Searching crystals that contain phosphorus for a target band gap

Among 12 crystals that contain phosphorus, we want the one whose band gap lies within 0.080 eV of 1.083 eV. We calculate the band gap for one candidate at a time with PBEsol+D3(BJ), using GPAW. Keep in mind that the geometries come from an earlier relaxation with r2SCAN.

For each candidate the mean atomic mass is known in advance. The values are as follows.

| candidate | mean atomic mass (u) |
|---|---|
| B6AsP5 (Cm) | 24.6 |
| InP (zinc blende) | 72.9 |
| Al8Sb3As3P2 (P3m1) | 54.2 |
| KPH2SeO3 (Cm) | 24.9 |
| In3SbP2 (I-4m2) | 88.0 |
| Ga4Sb3P (Pmm2) | 84.4 |
| Ag6SbPS6 (R3) | 70.9 |
| Cs3P2Cl9 (P-3m1) | 55.7 |
| Al3In3AsP5 (Cm) | 54.6 |
| CaLiP (P-62m) | 26.0 |
| Cd3P2 (P-3m1) | 79.8 |
| Mg3P2 (P-3m1) | 27.0 |

We rely on a trend seen earlier for crystals that contain phosphorus: where the mean atomic mass is higher, the band gap is mostly smaller. This helps decide which candidate comes next.

First up is In3SbP2, with a calculated band gap of 0.000 eV.

The result falls short, so we pick Cs3P2Cl9, with a lower mean atomic mass of 55.7 u. Its result is 2.100 eV.

The last two results, joined by a straight line, indicate a mean atomic mass of about 71.3 u. The next candidate is therefore Ag6SbPS6, whose mean atomic mass of 70.9 u is closest, and the calculation gives 0.928 eV.

The search ends without a result. Its guiding rule points to a mean atomic mass in the range 55.7 u to 70.9 u, but the list of untried candidates contains nothing in that range. For reference, the closest value obtained was 0.928 eV, for Ag6SbPS6.